Searching films that contain zinc for a chosen work function

Among 11 films that contain zinc, we search for one whose work function equals 4.52 eV to within 0.07 eV. Each candidate is calculated in turn with PBE in Quantum ESPRESSO.

As a starting point, the following table gives the mean nearest-neighbour distance of each candidate, taken from earlier calculations.

```
candidate,crystal structure,film,mean nearest-neighbour distance (Å)
ZnNi(110),P4/mmm,7.7 Å,2.49
CaZnCd(010),Ima2,16.0 Å,2.85
Zn3Cu(0001),P6_3/mmc,8.6 Å,2.66
ZnAl2(0001),–,"7 Å, Al at the surface",2.63
Hf4ZnSi(100),I422,9.9 Å,2.72
MnZn3(111),Cu3Au type,4.4 Å,2.60
ZnHg2(0001),–,"7 Å, Hg at the surface",2.63
Mg3Zn2O5(100),C2/m,4.4 Å,1.90
Zn3Ga2(10-10),–,"12 Å, Ga at the surface",2.66
SrZnPdSi2(100),I-4m2,6.4 Å,2.58
BaHfZn2(110),P4/mmm,9.9 Å,2.94
```

Within films that contain zinc, earlier results link a larger mean nearest-neighbour distance to a smaller work function in most cases, which offers a guide for the search.

We begin with Mg3Zn2O5(100), for which the calculation gives 5.10 eV.

This is too high, so a crystal with a larger mean nearest-neighbour distance is chosen next: ZnNi(110), with a mean nearest-neighbour distance of 2.49 Å. It gives 4.47 eV.

Since this result falls within the tolerance, this is the crystal that was sought, found after two runs.